Which strain along [0001] under uniaxial stress gives Sc3BiO6 (R3) a band gap of 4.260 eV within 0.004 eV? Calculations with HSE06 in VASP answer this. The geometries come from a prior relaxation with PBEsol. No settings other than 0, +0.5, +1 and +1.5 % can be run.

Starting from 0 % gives 4.181 eV. At the end of the range, the first run fell short of the target. That leaves the settings on one side only. With +1 %, the result is 4.235 eV.

A straight line through the last two results puts the target near +1.46 %. We run the nearest available setting, +1.5 %, and get 4.261 eV. The tolerance is met, and the search concludes.